Search among films that contain sulfur for a target surface energy

Which of 11 films that contain sulfur has a surface energy of 0.74 J/m², within 0.02 J/m²? The search answers this by calculating one candidate at a time with r2SCAN+rVV10 in the unnamed plane-wave code.

The table shows the mean nearest-neighbour distance for each candidate. These values were obtained in earlier calculations.

| candidate | crystal structure | film | mean nearest-neighbour distance (Å) |
|---|---|---|---|
| ZnS(11-20) | wurtzite | 5.8 Å | 2.267 |
| Mg2AlAgS4(100) | I-42m | 5.7 Å | 2.272 |
| Cu2GeTeS2(100) | Imm2 | 7.8 Å | 2.276 |
| PbS(110) | rock salt | 18.8 Å | 2.852 |
| CoS(10-10) | NiAs type | 14.3 Å | 2.255 |
| InAgS2(100) | Pna2_1 | 10.5 Å | 2.436 |
| MgCdS2(11-20) | P3m1 | 10.2 Å | 2.431 |
| CdS(11-20) | wurtzite | 10.3 Å | 2.492 |
| CuSbS2(100) | Pnma | 12.0 Å | 2.333 |
| AlCu2BS4(100) | I-4 | 7.6 Å | 2.021 |
| Bi2SO2(100) | Pnnm | 7.6 Å | 2.273 |

The choice of candidates is guided by earlier results. For films that contain sulfur, those with a larger mean nearest-neighbour distance mostly have a lower surface energy.

InAgS2(100) is calculated first. It gives 0.55 J/m². Too low a value calls for a smaller mean nearest-neighbour distance. The next candidate is Cu2GeTeS2(100), at 2.276 Å. The result is 0.52 J/m². Cu2GeTeS2(100) does not follow the rule of thumb. Its result lies further from the target. Clearly the mean nearest-neighbour distance is not the whole story, and the search continues. As the value is too low, a candidate with a smaller mean nearest-neighbour distance is selected, namely AlCu2BS4(100), with 2.021 Å. Its result is 1.41 J/m². The straight line through the last two results points to a mean nearest-neighbour distance of about 2.213 Å. The next candidate is CoS(10-10), at 2.255 Å. Its value is 0.98 J/m². The value is above the target. The next candidate should have a larger mean nearest-neighbour distance. Bi2SO2(100) has 2.273 Å, and it gives 0.74 J/m². The result matches the target of 0.74 J/m² within the tolerance. The search ends with this crystal.